## Search among crystals of space group Fm-3m that contain oxygen for a given elastic constant C44

This experiment searches 8 crystals of space group Fm-3m that contain oxygen for an elastic constant C44 of 111.3 GPa, with a tolerance of 2.0 GPa. The elastic constant C44 of each candidate is obtained separately with HSE06 in the unnamed plane-wave code. The table below lists the volume per atom of each candidate, taken from earlier calculations.

```
candidate,volume per atom (Å³)
Sr2ZrPdO6,12.857
KBaTa2O6,13.140
Ba2TaGaO6,13.034
Mg2Sc6O,20.963
Ba2TiTaO6,13.146
Ba2AlRuO6,12.167
Ba2ZrPdO6,13.539
KBaV2O6,11.276
```

Earlier work on crystals of space group Fm-3m that contain oxygen shows that a larger volume per atom is mostly found together with a lower elastic constant C44, and this is used to direct the search.

The search starts with Ba2TaGaO6, which gives 121.5 GPa. Too high. Moving to a larger volume per atom, the search takes Ba2ZrPdO6, whose volume per atom is 13.539 Å³, and obtains 92.6 GPa. The result falls short of the target. The next candidate therefore has a smaller volume per atom: KBaTa2O6 (13.140 Å³), which gives 99.1 GPa. Search concluded without a match. On the results so far and the selection rule, the sought crystal should have a volume per atom between 13.034 Å³ and 13.140 Å³, yet none of the remaining candidates falls within that interval. The closest value obtained was that of Ba2TaGaO6, at 121.5 GPa.